The task is to find, among 8 crystals that contain antimony, a crystal whose minimum direct gap is 0.197 eV, within 0.030 eV. Each candidate is calculated in turn with rSCAN as implemented in VASP 6.6.1. The calculations start from structures that had been relaxed with PBE+D3(BJ).

The following table gives the mean atomic mass, which is known for all candidates.

```
candidate    structure  mean atomic mass (u)
BiSb3Te2Se4        R3m                 114.5
NbSbF8            Cmmm                  36.7
BiSb3Te4Se2         Pm                 124.3
BiSb3Te5Se          Cm                 129.1
NbSbCl8           Cmmm                  49.8
ScSb3Te5Se          Cm                 112.7
ScSb3Te2Se4        R3m                  98.1
Sb2Se3            Pnma                  96.1
```

In crystals that contain antimony, as earlier results show, those with a higher mean atomic mass mostly have a smaller minimum direct gap. The search is directed accordingly.

For BiSb3Te2Se4, the first candidate, the minimum direct gap comes out as 0.368 eV.

With the result above the target, we continue with BiSb3Te4Se2, whose mean atomic mass is higher at 124.3 u. It gives 0.332 eV.

The value exceeds the target, so we turn to a higher mean atomic mass and calculate BiSb3Te5Se (129.1 u), which yields 0.189 eV.

This crystal is therefore the one that was sought, and the search ends after three runs.